**Finding the biaxial strain in the (0001) plane that gives YbMg2Bi2 (P-3m1) the minimum direct gap we want**

Our goal here is a minimum direct gap of 0.22 eV for YbMg2Bi2 (P-3m1), within 0.01 eV. We vary the biaxial strain in the (0001) plane and calculate each setting with PBE in VASP 6.6.1. Here the calculations cover -2.4, -1.2, 0 and +1.2 % and no other settings.

The first run, at 0 %, gives 0.36 eV. That is too high, and one run doesn't tell us which way to go, so we try −2.4 % next, which gives 0.46 eV. That moves the value the wrong way, so we try +1.2 % on the opposite side and get 0.22 eV. We are within the tolerance now, so we can stop. In total it takes three runs.

Let's put every run in one table, in the order we made them.

| strain (%) | minimum direct gap (eV) |
|---|---|
| 0 | 0.36 |
| −2.4 | 0.46 |
| 1.2 | 0.22 |